Our task is to find a crystal. It should have a density of 5.3 g/cm³, within 0.2 g/cm³. The candidates are 14 crystals of three elements, and we calculate them one by one with PBEsol in CP2K. Here are the candidates with their mean atomic mass. These values are known in advance.

```
candidate           mean atomic mass (u)
LaYS3 (P3m1)                        64.8
NbBiSe4 (Cmmm)                     103.0
Zr3TiRe8 (P3m1)                    150.9
SrAg2S2 (I4_1/amd)                  73.5
YAg3C (Pm-3m)                       84.9
Sc2ZnO4 (spinel)                    31.3
ZrWSi4 (P2)                         64.6
YGaSb2 (C222_1)                    100.5
Ag2PtH4 (I4/mmm)                    59.3
AlBi3O6 (R3)                        75.0
NbSiC2 (R3m)                        36.3
GaAlAs2 (R3m)                       61.6
LaScO3 (P3m1)                       46.4
ZnGeN2 (R3m)                        41.5
```

For crystals of three elements, a higher mean atomic mass mostly goes with a higher density. Earlier results show this. It helps us pick the next candidate.

1. We start with GaAlAs2. The calculation gives 4.4 g/cm³.
2. The value lies below the target. The next candidate should have a higher mean atomic mass. SrAg2S2 has 73.5 u, and it gives 5.2 g/cm³.

That is a match. The crystal meets the target of 5.3 g/cm³, and the search ends after two runs.